Search over biaxial strain in the (0001) plane for a chosen volume per atom in Co3NiGe4 (R3)

The question is which biaxial strain in the (0001) plane gives Co3NiGe4 (R3) a volume per atom of 12.165 Å³, within 0.020 Å³. It is answered by calculations with PBEsol, carried out in Quantum ESPRESSO 7.5. Calculations are available only at the following settings: -1.6, -0.8, 0, +0.8 and +1.6 %.

The first run, at −0.8 %, gives 11.943 Å³.

It is known that stretching a crystal usually gives it more volume. With the current value too low, the next run therefore uses 0 % and returns 12.058 Å³.

A linear estimate based on the last two runs gives about +0.74 %. Taking the nearest available setting, +0.8 %, the result is 12.177 Å³.

This value is acceptable, being within the tolerance, and the search concludes with three runs in all.